### Searching crystals of three elements for a target effective hole mass

We look for an effective hole mass of 0.535 mₑ, within 0.080 mₑ, among 12 crystals of three elements. Each candidate is calculated in turn with PBE in VASP 6.6.1. The minimum direct gap of each candidate is known from earlier calculations:

```
candidate  structure  minimum direct gap (eV)
LiPO2           R-3m                      1.5
AlAuO3          C2/c                      1.7
MgMn2Se3        Cmcm                      0.6
LiBiSe2         P4mm                      0.3
SiGe3O8         P2/m                      1.9
Cd2PbF6       I4/mmm                      3.3
In6AsP5           R3                      0.3
Zn3PbS4          R3m                      1.3
Ag3AsS3          R3c                      1.6
LiVS3            R3c                      0.6
BeHgS2           R3m                      0.8
NaLiC2          Imm2                      3.5
```

The choice is guided by a trend seen earlier for crystals of three elements. Those with a larger minimum direct gap mostly show a larger effective hole mass.

1. We start with Zn3PbS4. Its effective hole mass comes out as 0.997 mₑ.
2. Too high, so a smaller minimum direct gap is wanted next. MgMn2Se3, with 0.6 eV, gives 0.306 mₑ.
3. Through the last two results a straight line suggests a minimum direct gap near 0.8 eV. BeHgS2, at 0.8 eV, is the nearest of the remaining candidates and gives 0.343 mₑ.

No crystal was found. Over three runs, the results narrowed the expected minimum direct gap to the range from 0.8 eV to 1.3 eV, and the rule used for the search points to the same range. None of the remaining candidates has a minimum direct gap there. BeHgS2 came closest, with 0.343 mₑ.